To find a crystal among 15 crystals that contain cadmium whose band gap equals 1.6 eV within 0.1 eV, we calculated the band gap candidate by candidate using PBE+D3(BJ) in Quantum ESPRESSO. All calculations were performed on structures that had previously been relaxed with PBEsol.

The mean atomic mass of each candidate is already known and is listed in the following table.

| candidate | structure | mean atomic mass (u) |
|---|---|---|
| LaCd2Ge2 | P-3m1 | 101.80 |
| CdHg4Te4Se | R3m | 150.41 |
| Cd3HgS4 | P3m1 | 83.26 |
| MgCdS2 | I-42d | 50.21 |
| MgCdSe2 | I-42d | 73.66 |
| BaLaCd4 | F-43m | 120.98 |
| Zn2Cd4Se3S3 | P3m1 | 76.12 |
| Ca3CdO4 | Cmmm | 37.08 |
| MgZn2CdTe4 | Pm | 97.23 |
| MgZn2CdS4 | Pm | 49.46 |
| ZnCdO2 | P4/mmm | 52.45 |
| CdHgS2 | R3m | 94.28 |
| Ga2CdS4 | I-4 | 54.30 |
| Mg3CdO4 | Pm-3m | 31.17 |
| ZnCdHgTe3 | P3m1 | 126.86 |

Among crystals that contain cadmium, earlier results indicate that a higher mean atomic mass is mostly accompanied by a smaller band gap. This relation was used to select the next candidate. For the first candidate, Cd3HgS4, we obtain a band gap of 0.6 eV. This is below the target, so we turned to a crystal with a lower mean atomic mass, namely MgZn2CdS4 (49.46 u), which gives 2.1 eV. Going by a linear estimate through the last two results, the target lies at a mean atomic mass near 60.73 u. Among the remaining crystals, Ga2CdS4 is closest with 54.30 u, and it gives 2.3 eV. Unexpectedly in light of the rule of thumb, Ga2CdS4 brings the value further from the target, implying that more than the mean atomic mass is involved. We then continued the search. As the value lies above the target, the search continued with Zn2Cd4Se3S3, which has a higher mean atomic mass of 76.12 u and gives 0.8 eV. A straight line through the last two results puts the target at a mean atomic mass of about 64.48 u. Of the candidates left, MgCdSe2 comes nearest, with 73.66 u. It gives 1.6 eV. Its value matches the target of 1.6 eV within the tolerance, so this is the crystal that was sought.